At which share of As replaced by P does the mean nearest-neighbour distance of ScAs (rock salt) reach 2.70 Å? We allow a tolerance of 0.01 Å and find the answer with PET-OMat-S calculations in UPET. It helps to know from the start that runs are possible only at 0, 25, 50, 75 and 100 % and at no setting in between.

We begin at 75 %. This first run gives 2.68 Å.

This is too low. From one run alone we cannot tell which way to move, so a second run is made at 100 %. It gives 2.66 Å.

A linear estimate from the last two runs puts the target at about 50 %. The nearest setting we can use is 50 %, which gives 2.70 Å.

That result lies within the tolerance, and we can stop here. The search took three runs.